### On the dependence of the lattice parameter a of BaSnSO2 (P4/mmm) on pressure

For BaSnSO2 (P4/mmm), we seek the pressure that brings the lattice parameter a to 4.205 Å, allowing a deviation of 0.003 Å. The values come from SIESTA 5.4.2 calculations with LDA. Calculations are available at 0, 1.5, 3 and 6 GPa and at no other settings.

The first run, at 0 GPa, gives 4.221 Å. It is known that pressure usually shortens the lattice parameters. Given a value that is too high, the search turns to 3 GPa, where the result is 4.190 Å. The linear estimate from the last two runs is about 1.5 GPa, and the nearest available setting, 1.5 GPa, yields 4.205 Å. Since this falls within the tolerance, the search is complete.

Gathered here, in the order of their execution, are all the runs described in this section.

| pressure (GPa) | a (Å) |
|---|---|
| 0 | 4.221 |
| 3 | 4.190 |
| 1.5 | 4.205 |